# Finding a crystal with a given density of states near the Fermi level among films that contain lutetium

Calculations with r2SCAN, run in the unnamed plane-wave code, are used here to find which of 10 films that contain lutetium has a density of states near the Fermi level of 0.33 states/eV per atom, within a tolerance of 0.03 states/eV per atom, testing one candidate at a time. For each of the candidates, the mean nearest-neighbour distance is known from previous calculations:

\begin{tabular}{lrrr}
\hline
candidate & crystal structure & film & mean nearest-neighbour distance (Å) \\
\hline
Th3LuSi2Ge2(010) & – & 12 Å, Lu at the surface & 2.846 \\
Ba2LuCu3O6(101) & P4/mmm & 10.9 Å & 2.027 \\
Lu4Zn2CuIr(10-10) & R-3m & 4.1 Å & 2.726 \\
LuNi2B2C(100) & I4/mmm & 6.9 Å & 1.815 \\
LuS(001) & – & 11 Å, Lu at the surface & 2.658 \\
LuRu2Si2(100) & I4/mmm & 4.2 Å & 2.456 \\
La2Lu3Sc(11-20) & – & 11 Å, Sc at the surface & 3.420 \\
LuNi2Ge2(100) & I4/mmm & 6.0 Å & 2.408 \\
LuC2(100) & I4/mmm & 8.8 Å & 1.659 \\
Lu2AlGaB8(010) & Amm2 & 13.8 Å & 1.960 \\
\hline
\end{tabular}

Previous results for films that contain lutetium point to a pattern. Those with a larger mean nearest-neighbour distance tend to have a higher density of states near the Fermi level, and this pattern steers the search. For LuNi2B2C(100), tried first, the density of states near the Fermi level is 0.46 states/eV per atom. To bring the value down toward the target, we take LuC2(100), with a smaller mean nearest-neighbour distance of 1.659 Å. Its result is 0.31 states/eV per atom. This result is within the tolerance, and so this crystal is the answer to the search.